## Strain along [0001] under uniaxial stress as a means of setting the transverse strain of FeNi2Pt (R-3m)

We seek the strain along [0001] under uniaxial stress at which the transverse strain of FeNi2Pt (R-3m) equals -0.171 % to within 0.020 %. The calculations use SevenNet-l3i5 as implemented in SevenNet 0.13.0. Runs are limited to -1, -0.5, +0.5 and +1 %, and no intermediate settings are available.

Starting at +1 %, we obtain -0.215 %.
So far the value is too low. It is known that a crystal that is stretched in one direction usually shrinks across it. The search therefore moves to +0.5 %, which gives -0.112 %.
Between the neighbouring settings +0.5 % and +1 % the result passes the target of -0.171 %, but neither of them falls within the tolerance. Of the two, +1 % comes closest, with -0.215 %. Interpolating linearly, the target would be reached at about +0.79 %.